Which thickness of a film with (110) faces brings the minimum direct gap of RbBr (rock salt) to 4.09 eV? We accept anything within 0.04 eV. To find out, we run PBEsol in SIESTA. There are runs at 4.8, 9.7, 14.5 and 19.4 Å. Those are the only settings we can use.

First try: 19.4 Å. That gives 3.94 eV. At the extreme setting used first, the computed value is too low. The remaining settings lie on a single side, and 14.5 Å is taken next. It gives 3.98 eV. Still short of the target, though moving the right way. At 4.8 Å we get 4.65 eV. Now the target is caught between 4.8 Å and 14.5 Å. We run at 9.7 Å. The result is 4.09 eV. That is close enough to the target. The search took four runs.